Screening crystals with the half-Heusler structure for a specified net spin moment per atom

Among 9 crystals with the half-Heusler structure, we seek a net spin moment per atom of 1.551 μB, allowing a deviation of 0.040 μB. Calculations with r2SCAN in the unnamed code proceed one candidate at a time.

For each candidate, the mean nearest-neighbour distance is already known from previous calculations. The table collects these values.

| candidate | mean nearest-neighbour distance (Å) |
|---|---|
| GdNiSb | 2.76 |
| FeNiSb | 2.53 |
| GdPtBi | 2.92 |
| MnCuSb | 2.64 |
| MnPtSb | 2.69 |
| DyNiSb | 2.74 |
| TbNiSb | 2.75 |
| MnPdSb | 2.69 |
| DyPtBi | 2.91 |

Within crystals with the half-Heusler structure, a crystal with a larger mean nearest-neighbour distance mostly also has a larger net spin moment per atom, according to earlier results. The choice of the next candidate rests on this.

1. The first candidate is FeNiSb, and its net spin moment per atom comes out as 1.315 μB.
2. Too low a value calls for a larger mean nearest-neighbour distance. With 2.64 Å, MnCuSb fits, and its calculation yields 1.573 μB.

The crystal therefore satisfies the condition, and the search stops here.